Among 10 crystals of space group P3m1 that contain carbon, the aim is to find a crystal with a density of states near the Fermi level of 0.59 states/eV per atom, within 0.01 states/eV per atom. Each candidate is calculated in turn, using WC in Elk 10.4.9. A prior relaxation with PBEsol provided the crystal structures on which these calculations are based.

The table below gives the mean atomic mass of each candidate, which is available before the search begins.

```
candidate  mean atomic mass (u)
NbSiC2                       36
TiNbCN                       42
TaSiC2                       58
NbWCN                        76
HfMoPC                       79
HfMoCN                       75
HfMoCO                       76
NbVC                         52
NbMoCN                       54
TaNbC                        95
```

Earlier results for crystals of space group P3m1 that contain carbon indicate that a higher mean atomic mass mostly goes with a lower density of states near the Fermi level, and the workflow uses this to choose among the candidates.

For NbMoCN, the first crystal calculated, the density of states near the Fermi level is 0.29 states/eV per atom. This is too low, so the next candidate should have a lower mean atomic mass. The choice is NbSiC2, whose mean atomic mass is 36 u, and it gives 0.59 states/eV per atom. This crystal satisfies the target within the tolerance, which ends the search after two runs.